Calculations with PBEsol in Quantum ESPRESSO 7.5 were used to find, among 14 crystals of space group C2, one whose band gap is 4.44 eV, within 0.20 eV. One candidate was calculated at a time.

From earlier calculations, the following values of mean nearest-neighbour distance are available for the candidates:

```
candidate,mean nearest-neighbour distance (Å)
ZrSi3O8,1.65
Ta2FeCuO7,1.89
ZrHfTi2Si4Ge4,2.62
KInH2O2,1.48
Cu2IN,2.03
YScN2,2.27
HfTiO4,1.93
Zr4Si7Ge,2.64
Si3SnO8,1.65
Ga5As3N2,2.12
Al2GaIn5Se8,2.59
ZnAlInTe2S2,2.42
Al2BBiO6,1.64
Al3AsP2O12,1.62
```

The candidates were chosen with the help of earlier results for crystals of space group C2, in which a larger mean nearest-neighbour distance mostly goes together with a smaller band gap.

The search was started with YScN2, which gave 0.00 eV.

To bring the result up, Al3AsP2O12 was taken next, as its mean nearest-neighbour distance of 1.62 Å is smaller. It gave 4.50 eV.

This crystal is therefore the one that was looked for, and the search was ended there.